To find which of 11 crystals of space group I-4m2 came to a band gap of 4.2 eV, within 0.2 eV, candidates were calculated singly in the unnamed code with r2SCAN+D3(BJ)-ATM. The following table lists the mean nearest-neighbour distance of every candidate, as obtained in earlier calculations.

| candidate | mean nearest-neighbour distance (Å) |
|---|---|
| Ga3SbAs2 | 2.4929 |
| Ga2CuPSe2 | 2.3699 |
| Ga3Sb2P | 2.5210 |
| Ti2SiGeO8 | 1.7232 |
| ThGaSi | 2.6493 |
| Hf2SiSnO8 | 1.8314 |
| Al5GaIn2As8 | 2.4771 |
| Hf2SiGeO8 | 1.7521 |
| ZrHfO4 | 2.0633 |
| Ga3As2N | 2.2376 |
| Zr2SiGeO8 | 1.7555 |

For crystals of space group I-4m2, earlier results indicated that the band gap was mostly smaller where the mean nearest-neighbour distance was larger. This rule guided the search.

1. The search began with Zr2SiGeO8, which gave 5.3 eV.
2. A candidate with a larger mean nearest-neighbour distance was needed because the result was too high. Hf2SiSnO8, with 1.8314 Å, gave 4.2 eV.

With this result the crystal sought was found, and no further candidates were calculated.